Using PBE in VASP, we seek the biaxial strain in the (100) plane for which the mean nearest-neighbour distance of Sr2I2O (Ibam) comes to 2.802 Å, allowing a tolerance of 0.001 Å. Runs were possible at -0.5, 0, +0.5 and +1 % and at no other settings, which limits the question to these points.

We begin at 0 %, which yields 2.804 Å.

The value so far was too high. Because stretching a crystal usually moves its atoms apart, the next run used -0.5 %, which gave 2.798 Å. Although the results for the adjacent settings -0.5 % and 0 % enclose the target of 2.802 Å, both lie outside the tolerance, so the search found no suitable setting. The closest is 0 %, with 2.804 Å, and a straight-line estimate puts the crossing at about -0.17 %.